### Among crystals that contain gallium: which crystal has the band gap we need

Our candidates are 11 crystals that contain gallium. The goal is a band gap of 2.842 eV, within 0.200 eV. Each calculation uses PBE in ABINIT and covers one crystal. We did not relax the structures with the same method. That step was done with PBEsol. Here is the mean atomic mass of each candidate. These values are already known.

```
candidate   structure  mean atomic mass (u)
GaInN2            R3m                    53
GaBP2           P-4m2                    36
AlGa2InSb4        R3m                    96
Ga2PN            P3m1                    46
AlGa2N3        Cmc2_1                    35
ScGaO3            R3c                    33
GaAlP2            R3m                    40
AlGaO3            R3c                    29
GaAlP2          P-4m2                    40
Ga4CO4         Cmc2_1                    39
AlGaCu2O4       P-3m1                    36
```

To choose, we use what earlier results show for crystals that contain gallium. Those with a higher mean atomic mass mostly have a smaller band gap. We begin with GaAlP2 (R3m) and get 0.697 eV. Too low. The next candidate should have a lower mean atomic mass. We choose AlGaO3, whose mean atomic mass is 29 u, and get 3.977 eV. Draw a straight line through the last two results. It reaches the target near a mean atomic mass of 33 u. The closest remaining candidate is ScGaO3 (33 u), and it gives 3.954 eV. That is too high. So next we pick a crystal with a higher mean atomic mass: Ga4CO4, at 39 u. It gives 2.850 eV. So the search ends here, after four runs. This is the crystal we wanted.